Task: find the strain along the line at right angles to a shortest lattice vector under uniaxial stress at which the electron affinity of CrSBr (single layer) reaches 5.44 eV within 0.02 eV, using r2SCAN calculations in VASP. Only the settings -2.4, -1.2, 0, +1.2 and +2.4 % are available for runs.

The run at 0 % comes out at 5.56 eV.
Too high, but which way to go is not yet known. At +2.4 %: 5.71 eV.
A linear estimate puts the target at about -1.9 %, so -2.4 % is next and gives 5.41 eV.
The results at -2.4 % and 0 % bracket the target, so -1.2 % is tried next: 5.49 eV.
Neither -2.4 % nor -1.2 %, adjacent settings whose results straddle 5.44 eV, is within the tolerance. The nearer result is that of -2.4 %, 5.41 eV, and interpolating between the two gives roughly -1.9 %.